Task: find the pressure at which the minimum direct gap of Si2SnCO8 (C2) reaches 5.630 eV, within 0.005 eV. Calculations use PBE0@PBE in GPAW. Relaxation of the structures had been done separately with PBE. Only 0, 2, 4 and 6 GPa are available as settings for the runs.

Run 1 at 2 GPa: 5.542 eV.
Below target. A run at 0 GPa is added to determine the direction and returns 5.535 eV.
Wrong direction. Going back past the earlier setting to 4 GPa gives 5.574 eV.
The value moved toward the target without reaching it. A run further on, at 6 GPa, yields 5.628 eV.
The search ends here, since the result is close enough to the target. Total: four runs.